Finding the pressure at which LaAlO3 (R-3c) reaches the wanted maximum zone-centre phonon frequency without LO shift

Using PBEsol in VASP 6.6.1, I looked for the pressure that brings the maximum zone-centre phonon frequency without LO shift of LaAlO3 (R-3c) to 789 cm⁻¹, to within 3 cm⁻¹. Keep in mind that we can run it at 0, 3, 6 and 12 GPa, and at no other setting.

Starting at 3 GPa, the result was 773 cm⁻¹.

This is below the target, but a single run doesn't show which way to move. A second run at 12 GPa gave 823 cm⁻¹.

A linear estimate from the last two runs gives about 5.9 GPa. The next run was therefore at 6 GPa, the nearest available setting, with a result of 790 cm⁻¹.

This result is close enough to 789 cm⁻¹, so no further runs are needed. The search took three runs in total.